The biaxial strain in the (0001) plane at which the volume per atom of ZnTe (wurtzite) reaches 27.327 Å³, within 0.100 Å³, was determined from PET-MAD-S 1.6 calculations performed with UPET. Runs can be performed only at the settings -3.6, -2.4, -1.2 and 0 %, and no intermediate values are accessible.

A value of 28.521 Å³ resulted from the initial run at 0 %.

The value obtained so far was too high. Since stretching a crystal usually gives it more volume, the search moved to -1.2 %, which gave 28.016 Å³.

Linear estimation from the last two runs gives approximately -2.8 %. The calculation was therefore performed at -2.4 %, the nearest setting available, and gave 27.518 Å³.

Since the previous change was insufficient though correct in direction, the next run was made further on, at -3.6 %, yielding 27.029 Å³.

The target of 27.327 Å³ falls between the results obtained with -3.6 % and -2.4 %, which are neighbouring settings, yet neither result lies within the tolerance. The nearer value, 27.518 Å³, corresponds to -2.4 %. An estimate of approximately -2.9 % is obtained by linear interpolation.